The aim is to find the pressure that brings the lattice parameter a of ZrHfSe2O2 (Pmm2) to 3.87 Å, to within 0.01 Å. Each run is a calculation with PBEsol in VASP. Calculations are available only at 0, 2, 4, 6 and 8 GPa.

The search begins at 2 GPa, which gives 3.91 Å.

The value found up to this point is too high. Pressure usually shortens the lattice parameters, so the search moves to 4 GPa, where the result is 3.89 Å.

By a linear estimate from the last two runs, the target lies at about 6.0 GPa. The closest setting that can be used is 6 GPa, and it gives 3.87 Å.

This meets the target of 3.87 Å within the tolerance, which ends the search.